**Matching a wanted effective hole mass among crystals that contain beryllium**

In this exercise we look among 9 crystals that contain beryllium for one with an effective hole mass of 0.43 mₑ, within 0.01 mₑ. The effective hole mass is calculated for one candidate at a time with WC in FLEUR. The structures entering these calculations come from an earlier relaxation with PBEsol. From earlier calculations we know the minimum direct gap of each candidate, and these values are collected in the table that follows.

| candidate | minimum direct gap (eV) |
|---|---|
| BeSe (zinc blende) | 4.245 |
| BeTe (zinc blende) | 3.622 |
| BeCdSeS (R3m) | 1.822 |
| CaBe2P2 (P-3m1) | 1.360 |
| Be5CdSe6 (P3m1) | 1.406 |
| BeS (wurtzite) | 5.021 |
| BeS (zinc blende) | 5.554 |
| CaBe2As2 (P-3m1) | 1.348 |
| ZnBeS2 (P-4m2) | 3.059 |

For crystals that contain beryllium, earlier results suggest that a larger minimum direct gap mostly goes with a larger effective hole mass. This trend helps us decide which candidate to try next. The first candidate is BeS (zinc blende), and the calculation gives 0.45 mₑ. Too high. A crystal with a smaller minimum direct gap should bring us closer, so we try BeS (wurtzite) with 5.021 eV, which gives 0.58 mₑ. The rule of thumb fails for BeS (wurtzite), whose result lies further from the target than before. The minimum direct gap alone does not settle the matter, and we carry on. Because the value is above the target, we look for a smaller minimum direct gap and take ZnBeS2 (3.059 eV). Its result is 0.43 mₑ. That makes this crystal the one sought, and no further candidates need to be checked.